The question here is which of 13 crystals of space group C2/m that contain chlorine has a lattice parameter c of 6.6211 Å, to within 0.0800 Å. I calculated the lattice parameter c of the candidates one after another with optB88-vdW, using SIESTA.

The table below gives the known mean atomic mass of every candidate.

```
candidate  mean atomic mass (u)
NbS2Cl2                   45.59
K2BrCl                    48.39
Mg2ZnCl6                  36.30
ZnCu2Cl6                  45.02
CuBiCl4                   69.05
AgBiCl4                   76.44
ZnCd2Cl6                  55.88
InCuCl4                   53.36
ZrSnN2Cl2                 51.47
Ca2ZnCl6                  39.80
MnCl2                     41.95
LiBiCl4                   59.62
NbCl4                     46.94
```

The choice of candidates was guided by earlier results for crystals of space group C2/m that contain chlorine, in which a higher mean atomic mass was mostly accompanied by a larger lattice parameter c.

The search opened with ZnCd2Cl6, which yielded 6.0760 Å.

With the result too low, I selected LiBiCl4, which has a higher mean atomic mass of 59.62 u. It yielded 6.6379 Å.

With this result inside the tolerance, I identified this crystal as the one sought.